Among 10 crystals that contain yttrium, one with an electronic permittivity within 0.20 of 3.37 is sought. Calculations are performed with PBEsol in Quantum ESPRESSO 7.5 for a single candidate at a time. Earlier calculations provide the minimum direct gap for every candidate, as given in the following table.

\begin{tabular}{lrr}
\hline
candidate & structure & minimum direct gap (eV) \\
\hline
Cs2NaYF6 & Fm-3m & 7.081 \\
Y2O3 & P-3m1 & 4.561 \\
YGa2N3 & P3m1 & 1.445 \\
YGaN2 & P-4m2 & 1.753 \\
YHO2 & Pnma & 4.923 \\
YScAl2N4 & C2/m & 1.597 \\
LaYO3 & R-3c & 4.248 \\
Y3Al2InN6 & P31m & 1.316 \\
KYMgN2 & P-4m2 & 1.552 \\
YAl3N4 & Cm & 2.979 \\
\hline
\end{tabular}

Among crystals that contain yttrium, a larger minimum direct gap has in earlier results mostly gone with a lower electronic permittivity, and the selection is guided accordingly.

For YScAl2N4, the first candidate, the electronic permittivity comes out as 8.14.

This is too high, so a crystal with a larger minimum direct gap is taken next. The choice is Cs2NaYF6, with a minimum direct gap of 7.081 eV, and it gives 2.34.

Since the result is too low, the search moves to a smaller minimum direct gap. The candidate YHO2, whose minimum direct gap is 4.923 eV, gives 3.58.

The screening stops here without a result. Taken together, the computed values and the selection rule indicate a minimum direct gap between 4.923 eV and 7.081 eV for the wanted crystal, and none of the candidates still untried lies in that range. The value closest to the target of 3.37 was 3.58, obtained for YHO2.